At which pressure does the lattice parameter c of Hf3P2Se2S (Amm2) come to 7.231 Å, within 0.004 Å? This was answered with PBE calculations in VASP 6.6.1. Runs were possible only at 0, 1.5, 3, 4.5 and 6 GPa.

The first run, at 0 GPa, gave 7.318 Å. It is known that pressure usually shortens the lattice parameters. Because the current value was too high, 3 GPa was chosen next. It gave 7.267 Å. From a straight line through the last two points, the target lay at about 5.1 GPa. A run at the nearest available setting, 4.5 GPa, returned 7.244 Å. A linear estimate from the last two runs put the target near 5.3 GPa. The run at 6 GPa, the closest setting available, gave 7.222 Å. Between 4.5 GPa and 6 GPa, adjacent among the available settings, the result passed through 7.231 Å. Neither run was within the tolerance, however. The best was 6 GPa (7.222 Å). Linear interpolation placed the target at roughly 5.4 GPa.